To settle which strain along [111] under uniaxial stress yields a density of 5.279 g/cm³ for GaSb (zinc blende), within 0.006 g/cm³, a series of MACE-MPA-0 calculations was run in MACE 0.3.16. Because runs can only be performed at 0, +1, +2 and +3 %, the question comes down to choosing among these settings.

To begin with, a run at +1 % gives 5.297 g/cm³.

It is known that stretching a crystal usually lowers its density. Since the value found so far is too high, the search shifts accordingly to +3 %, where the result is 5.233 g/cm³.

A linear estimate from the last two runs points to roughly +1.6 %, so the next run uses the nearest available setting, +2 %, and yields 5.265 g/cm³.

In the end no setting hits the mark. The neighbouring settings +1 % and +2 % give results that bracket the target of 5.279 g/cm³, yet neither falls within the tolerance. The closer of the two is +2 %, at 5.265 g/cm³, and a straight line between the two results would reach the target at roughly +1.6 %.

The table below lists every run described above, in the order in which it was carried out.

```
strain (%)	density (g/cm³)
1	5.297
3	5.233
2	5.265
```